## Finding the share of Pd replaced by Pt that gives Pd2SiGe (Pmn2_1) a chosen formation energy

Our goal: tune the share of Pd replaced by Pt until the formation energy of Pd2SiGe (Pmn2_1) comes to -0.6044 eV/atom, to within 0.0020 eV/atom. Each run is a PBEsol calculation done in GPAW. The settings we can run are 0, 25, 50, 75 and 100 %, and those are the only ones available to us.

Starting at 75 %, we get -0.6099 eV/atom. Too low so far, and one run doesn't tell us the direction. We try 25 % next and get -0.5834 eV/atom.

The runs at 25 % and 75 % bracket the target. At 50 %, between them, we get -0.6039 eV/atom. That is within the tolerance, and the search stops after three runs.